Goal: a longitudinal speed of sound of 6.20 km/s, within 0.10 km/s, among 8 crystals of space group R-3m. The longitudinal speed of sound comes from PET-MAD-S 1.6 calculations in UPET 0.3.1, one candidate at a time.

The candidates and their known mean atomic masses are:

```
candidate  mean atomic mass (u)
CdPbSe2                  119.39
MgSn2Bi2                 135.94
CdPbTe2                  143.70
YIn4N5                    61.82
NaLiCo2O4                 26.47
CdPbS2                    95.93
InSb                     118.29
SrPbCl4                   72.77
```

For crystals of space group R-3m, those whose mean atomic mass is higher have mostly had a longitudinal speed of sound that is lower, according to earlier results. That guides which candidate comes next.

Starting with CdPbSe2, the longitudinal speed of sound is 3.42 km/s. Too low, so I pick YIn4N5, whose mean atomic mass is lower at 61.82 u. Its result is 6.26 km/s. The search is complete after two runs, since this crystal is the one that was looked for.